We look for the biaxial strain in the (110) plane that brings the minimum direct gap of YGaN2 (P-4m2) to 2.246 eV, with a tolerance of 0.010 eV, using LAK calculations in VASP 6.6.1. Calculations can only be run at the following settings: -0.75, 0, +0.75 and +1.5 %.

The first calculation is made at 0 % and gives 2.304 eV. The value is too high. A second run, at +0.75 %, is needed to see which direction helps, and it gives 2.276 eV. A linear estimate from the last two runs puts the target at about +1.55 %. The nearest setting we can use is +1.5 %, giving 2.223 eV. Between +0.75 % and +1.5 % the result passes through 2.246 eV, but neither setting gives a value within the tolerance. The nearer one is +1.5 %, with 2.223 eV. On a straight line between the two results, the target would sit at approximately +1.17 %.